The aim was to identify, among 15 crystals that contain oxygen, a crystal whose effective electron mass equals 0.349 mₑ to within 0.010 mₑ. Calculations at the PBEsol level were run with FLEUR for one candidate at a time. The crystal structures had been relaxed beforehand with PBE.

The table below gives the band gap of each candidate, as obtained in earlier calculations.

```
candidate,structure,band gap (eV)
KTaO3,cubic perovskite,2.1
Ba2TiPbO6,Fm-3m,1.3
MgHfO3,I4/mcm,2.0
LaY2ScO6,R3,4.2
RbBiO2,R-3m,0.8
SrHfO3,Imma,3.9
Mg2TaAlO6,P4/mmm,1.7
Mg2Zn3O5,R3m,1.2
Y2AlGaO6,R-3,4.6
TiO2,I4_1/amd,2.1
Ba2ClOF,Cmme,3.0
YAlO3,R32,4.0
GeSnO3,Amm2,0.9
TaNbAg2O6,R-3,1.5
NaLi7O4,P-43m,4.3
```

The selection is guided by earlier results for crystals that contain oxygen, in which a larger band gap mostly went with a larger effective electron mass.

1. The calculations began with Ba2TiPbO6, whose effective electron mass came out as 0.370 mₑ.
2. The value exceeds the target. Accordingly, GeSnO3, whose band gap is smaller at 0.9 eV, was calculated next and yielded 0.352 mₑ.

This crystal meets the tolerance and is recorded as the result of the search, which required two runs.